Among 9 crystals of space group R3m that contain sulfur, one with a minimum optical phonon frequency of 48.9 cm⁻¹ ± 2.0 cm⁻¹ is to be found. PBEsol calculations in VASP are made for one candidate at a time. Already available for all candidates is the mean atomic mass, as listed below.

```
candidate	mean atomic mass (u)
CuSiAsS	49.65
CuSiSbS	61.36
Zn3Be2TeS4	47.00
Cu3TeS3Cl	56.23
BeCd3SeS3	65.17
Cd5TeS4	81.79
Na2Li2SeS	28.48
CuSiBiS	83.17
CuSiPS	38.67
```

The candidates were chosen with the help of a trend seen in earlier results for crystals of space group R3m that contain sulfur: where the mean atomic mass is higher, the minimum optical phonon frequency is mostly lower.

CuSiSbS is calculated first, and its minimum optical phonon frequency comes out as 56.2 cm⁻¹. With the result above the target, Cd5TeS4 is calculated next, as its mean atomic mass of 81.79 u is higher. This yields 21.6 cm⁻¹. The linear estimate from the last two results is a mean atomic mass of about 65.67 u. The remaining candidate nearest to that is BeCd3SeS3, at 65.17 u, and it gave 47.6 cm⁻¹. This crystal is therefore the one that was sought, and the search ends after three runs.